The target is a minimum direct gap of 2.32 eV, with a tolerance of 0.10 eV, and the candidates are 9 crystals that contain nitrogen. Their minimum direct gap is calculated one by one with PBEsol+D3 in SIESTA 5.4.2.

Earlier calculations give the mean nearest-neighbour distance for each candidate, as shown in the following table.

\begin{tabular}{lrr}
\hline
candidate & structure & mean nearest-neighbour distance (Å) \\
\hline
NaNO2 & Imm2 & 1.57 \\
Al3BN4 & P-43m & 1.73 \\
Li4NF & I4\_1/a & 1.91 \\
Si3N4 & I-43d & 1.75 \\
Ga2InN3 & P6\_3mc & 1.97 \\
ZnSiN2 & R3m & 1.78 \\
AlN & wurtzite & 1.89 \\
SiBPN4 & R3 & 1.50 \\
ZnSiN2 & Pna2\_1 & 1.81 \\
\hline
\end{tabular}

The choice was guided by a trend seen in earlier results for crystals that contain nitrogen, namely that a larger mean nearest-neighbour distance mostly comes with a smaller minimum direct gap.

The first candidate is Si3N4, and its minimum direct gap comes out as 4.05 eV.

As this is above the target, the next candidate is Li4NF, whose mean nearest-neighbour distance of 1.91 Å is larger. Its calculation yields 2.37 eV.

With this result the search is complete: this crystal is the one that was looked for, and it took two runs to find it.